This section describes a search among 12 films that contain selenium for an ionisation energy of 5.215 eV, with a tolerance of 0.050 eV. Calculations are performed with PBEsol in Quantum ESPRESSO 7.5, one candidate at a time. Values of band gap from earlier calculations are given for each candidate in the following table.

```
candidate,crystal structure,film,band gap (eV)
InCuSe2(11-20),R3m,4.1 Å,1.269
Pb4TeSeS2(100),C2/m,7.0 Å,0.358
Cd4Te2SeS(11-20),R3m,6.6 Å,1.476
ZnBe3Se2S2(11-20),R3m,9.0 Å,1.916
Zn5TeSe3S(010),Imm2,6.0 Å,1.498
ZnCdSeS(11-20),R3m,4.1 Å,2.215
ZnSe(10-10),wurtzite,6.9 Å,1.842
Tl3AsSe3(11-20),R3m,14.6 Å,0.837
OsSe2(001),Pa-3,8.9 Å,0.249
MgZnSe2(11-20),P3m1,6.1 Å,2.490
Ca3SeS2(11-20),P-6m2,10.0 Å,1.958
PtGeSe(100),Pca2_1,6.0 Å,0.865
```

The choice of candidates is guided by earlier results for films that contain selenium, in which a larger band gap mostly goes with a higher ionisation energy.

1. The search starts with Cd4Te2SeS(11-20), which gives 5.464 eV.
2. This result is above the target, so a crystal with a smaller band gap is taken next: InCuSe2(11-20), whose band gap is 1.269 eV. It gives 5.316 eV.
3. Drawing a straight line through the last two points, the target should sit near a band gap of 1.128 eV. PtGeSe(100) is nearest among those left, with 0.865 eV, and comes out at 5.536 eV.
4. The calculation of PtGeSe(100) does not follow the rule of thumb, as the result moved away from the target. Other factors besides the band gap are thus involved, and the search continues. A smaller band gap is sought in the next candidate because the last result lies above the target. This leads to Pb4TeSeS2(100), with 0.358 eV, which gives 5.239 eV.

With this result inside the tolerance, the crystal is identified as the one sought, after four runs.